Finding the biaxial strain in the (100) plane that gives Fe5CoB6 (Amm2) a set density

At which biaxial strain in the (100) plane does the density of Fe5CoB6 (Amm2) come to 6.83 g/cm³, within 0.01 g/cm³? We find out with PBE in VASP. Only a fixed set of settings is available: 0, +1.2, +2.4 and +3.6 %.

The search starts at 0 %, with a result of 7.01 g/cm³.

Our current result is too high. Because stretching a crystal usually lowers its density, we choose +2.4 % next. That run gives 6.83 g/cm³.

This meets the target of 6.83 g/cm³. The search ends.